Problem: find the pressure at which the lattice parameter a of MgZn3O4 (P3m1) reaches 3.243 Å within 0.004 Å. The lattice parameter a is calculated with MACE-MPA-0+D3(BJ) in MACE 0.3.16. The set of permitted settings is restricted to 0, 3, 6, 9 and 12 GPa.

At 0 GPa the calculation yields 3.262 Å.
Present result: too high. Relevant relation: pressure usually shortens the lattice parameters. Next setting: 3 GPa. Result at 3 GPa: 3.242 Å.
The result lies within the tolerance, so the search ends here.